I search for the biaxial strain in the (001) plane that gives CoNiRu2Si8 (C2/m) a density of 5.350 g/cm³, within 0.007 g/cm³. The runs use PBE in GPAW 26.7.0. Keep in mind that the setup allows -1, 0, +1 and +2 % and nothing else.

At −1 %, the first run comes out at 5.389 g/cm³. At this point the result is too high, and stretching a crystal usually lowers its density. That points to 0 %, and the run there gives 5.348 g/cm³. This meets the target 5.350 g/cm³ within the tolerance, so no further runs are needed.